To find which of 12 crystals of space group P4/mbm had a formation energy of -3.060 eV/atom (tolerance 0.100 eV/atom), I calculated the formation energy candidate by candidate using VASP with PBE+U.

I already had the mean atomic mass for all candidates:

```json
[
  {"candidate": "CsRb2CrF7", "mean atomic mass (u)": 44.44},
  {"candidate": "GdMg2Pt9", "mean atomic mass (u)": 163.47},
  {"candidate": "RbK2VF7", "mean atomic mass (u)": 31.60},
  {"candidate": "Gd2Pd2Pb", "mean atomic mass (u)": 146.91},
  {"candidate": "Rb3CoF5", "mean atomic mass (u)": 45.59},
  {"candidate": "Eu2Al10Os3", "mean atomic mass (u)": 76.30},
  {"candidate": "Gd2Ag2Pb", "mean atomic mass (u)": 147.49},
  {"candidate": "Gd2CdNi2", "mean atomic mass (u)": 108.86},
  {"candidate": "Eu2MgRu2", "mean atomic mass (u)": 106.07},
  {"candidate": "CsK2CoF5", "mean atomic mass (u)": 40.56},
  {"candidate": "Gd2MgNi2", "mean atomic mass (u)": 91.24},
  {"candidate": "GdIn2Ni9", "mean atomic mass (u)": 76.26}
]
```

For crystals of space group P4/mbm, a higher mean atomic mass had mostly gone with a higher formation energy in earlier results. I chose candidates with that in mind. My first pick was GdIn2Ni9, with a result of -0.209 eV/atom. Too high, so I moved to a lower mean atomic mass and tried RbK2VF7, whose mean atomic mass is 31.60 u. The result was -3.128 eV/atom. The result was within the tolerance, so the search among the crystals ended here after two runs.